Goal: find the thickness of a film with (110) faces at which Li3As (Fm-3m) has an ionisation energy of 4.151 eV, within 0.010 eV. We use PBE calculations in GPAW 26.7.0. Values are available at 6.5, 10.8, 15.2 and 19.5 Å. Other settings have no entries.

The search begins at 15.2 Å, with a result of 3.943 eV. Too low. A single run gives no direction, so we try 10.8 Å. The result is 3.987 eV.

The last step helped, but not enough. Next is 6.5 Å. It gives 4.144 eV. The result is within the tolerance, so no further run is needed.

Each run described above appears in the table below, in order.

| thickness (Å) | ionisation energy (eV) |
|---|---|
| 15.2 | 3.943 |
| 10.8 | 3.987 |
| 6.5 | 4.144 |